## Which of the crystals of two elements has the wanted band gap

The task: among 16 crystals of two elements, find one with a band gap of 8.6 eV, within 0.2 eV. Each candidate is calculated in turn with r2SCAN+rVV10 in the unnamed code.

The table lists the known mean atomic mass of each candidate:

```
candidate	mean atomic mass (u)
GaS (P6_3/mmc)	51
SnSe2 (2H-MoS2 type)	92
Ga2O3 (P-3m1)	37
SnO (Cmce)	67
BeO (wurtzite)	13
SnS2 (CdI2 type)	61
SrO (rock salt)	52
Li2S (antifluorite)	15
CaO (rock salt)	28
PbI2 (R-3m)	154
TiO2 (rutile)	27
ScCl3 (R-3)	38
ZrB2 (P6/mmm)	38
Ti2O3 (P2_1/m)	29
SnS (Cmcm)	75
PbTe (zinc blende)	167
```

A rule from earlier results applies to crystals of two elements. Those with a higher mean atomic mass mostly have a smaller band gap. So the mean atomic mass guides the choice.

1. Candidate one is SnO. Its calculated band gap is 1.6 eV.
2. That is too low. So a crystal with a lower mean atomic mass comes next: BeO, whose mean atomic mass is 13 u. It gives 8.5 eV.

This is within the tolerance. It is the crystal we were looking for.